Setting pressure to reach a given band gap in HfTi2O6 (C222)

At which pressure does HfTi2O6 (C222) have a band gap of 3.575 eV, within 0.009 eV? To be answered by PBEsol calculations in GPAW. Crystal structures were relaxed with PBE before these calculations. Runs are available only at 0, 1, 2 and 4 GPa.

At 0 GPa: 3.532 eV. Result of the first run is below the target. That run already sat at the limit of the range, so the search can only move one way. 1 GPa gives 3.581 eV. This is within the tolerance around the target of 3.575 eV, so the search ends here after two runs. For reference: 3.575 eV exactly at about 0.88 GPa (interpolated).